The question here is which pressure brings the band gap of SnPbB12 (P4/mmm) to 0.897 eV within 0.004 eV. It is answered with PW91 calculations in GPAW 26.7.0. Before these calculations, the structures were relaxed with a different method, PBE. The choice is limited to 0, 3, 6 and 12 GPa, because runs were possible only at these settings.

The search begins at 0 GPa, and the result there is 0.807 eV. With the first run at the limit of the range and its value too low, only the settings on the far side were left to try. 6 GPa came next and gave 0.853 eV. The last two runs give a linear estimate of about 11.7 GPa. The nearest setting to this is 12 GPa, where the result is 0.897 eV. This is within the tolerance, so the search ended after three runs.

The table below lists all runs described above, in the order in which they were made.

```
pressure (GPa)	band gap (eV)
0	0.807
6	0.853
12	0.897
```